Here is how I searched the 13 crystals of space group R3 for one with a minimum direct gap of 1.70 eV, to within 0.20 eV. Each minimum direct gap was calculated separately with PBEsol in FLEUR MaX-R8.1.

The mean atomic mass was known beforehand for all candidates, and I have listed it in the table below.

<table>
<tr><th>candidate</th><th>mean atomic mass (u)</th></tr>
<tr><td>LuGaO3</td><td>58.5</td></tr>
<tr><td>Zn2GeSnO6</td><td>41.8</td></tr>
<tr><td>TiZn2GeO6</td><td>34.7</td></tr>
<tr><td>Li2BiSbO6</td><td>44.1</td></tr>
<tr><td>Lu2MgHfO6</td><td>64.9</td></tr>
<tr><td>Sc3GaO6</td><td>30.1</td></tr>
<tr><td>NaLiNb2O6</td><td>31.2</td></tr>
<tr><td>Li2ZrWO6</td><td>38.5</td></tr>
<tr><td>Ru4Si3Ge</td><td>70.1</td></tr>
<tr><td>Zn2GePbO6</td><td>50.7</td></tr>
<tr><td>LuAl3O6</td><td>35.2</td></tr>
<tr><td>Sc2AlGaO6</td><td>28.3</td></tr>
<tr><td>Al3InO6</td><td>29.2</td></tr>
</table>

Since earlier results for crystals of space group R3 show that a higher mean atomic mass mostly comes with a smaller minimum direct gap, I let this guide the choice. The first candidate was Sc2AlGaO6, with a minimum direct gap of 4.50 eV. Since the result was above the target, I moved to Zn2GePbO6, with a higher mean atomic mass of 50.7 u, and got 0.35 eV. A linear estimate from the last two results gives a mean atomic mass of roughly 43.4 u, so I took Li2BiSbO6, the nearest of those left at 44.1 u, and got 1.27 eV. A straight line through the last two results puts the target at a mean atomic mass of about 41.0 u. Of the crystals left, Zn2GeSnO6 comes nearest, at 41.8 u, and it gave 1.41 eV. That is too low, so next I took a crystal with a lower mean atomic mass: Li2ZrWO6, whose mean atomic mass is 38.5 u. It gave 3.23 eV. The short answer is that we did not find it. Everything we have computed points to a mean atomic mass between 38.5 u and 41.8 u, and the rule guiding the search says the same, yet no remaining candidate sits in that interval. Across all five runs, the result that came closest was that of Zn2GeSnO6, with 1.41 eV.